Search over biaxial strain in the (001) plane for a target maximum atomic spin moment of MnFe2Ni2Pd (Cm)

For MnFe2Ni2Pd (Cm), the biaxial strain in the (001) plane is sought at which the maximum atomic spin moment equals 3.19 μB to within 0.01 μB. The runs were made in GPAW with PBEsol. Runs are possible at -1.2, 0, +1.2 and +2.4 % and at no other settings.

A first run was made at 0 %, giving 3.14 μB. The result is too low. Since one run does not show which way to go, a second run was made at +1.2 %, giving 3.16 μB.

According to a straight line through the last two points, the target lies at about +3.0 %. A run at the nearest setting, +2.4 %, yielded 3.19 μB. The tolerance is met, so the search is ended here.

All completed runs are given in the following table, listed in the order in which they were made.

| strain (%) | max. spin moment of an atom (μB) |
|---|---|
| 0 | 3.14 |
| 1.2 | 3.16 |
| 2.4 | 3.19 |